Runs in UPET 0.3.1 with PET-MAD-S 1.6 are used to find the biaxial strain in the (111) plane at which the mean nearest-neighbour distance of AlN (rock salt) comes to 2.0000 Å, to within 0.0020 Å. Calculations are limited to -1.6, -0.8, 0, +0.8 and +1.6 %.

Starting at 0 %, the value comes out at 2.0195 Å. The value so far is too high. Since stretching a crystal usually moves its atoms apart, the next setting is −1.6 %, on the side this points to. It gives 1.9994 Å. This is close enough, and the search ends.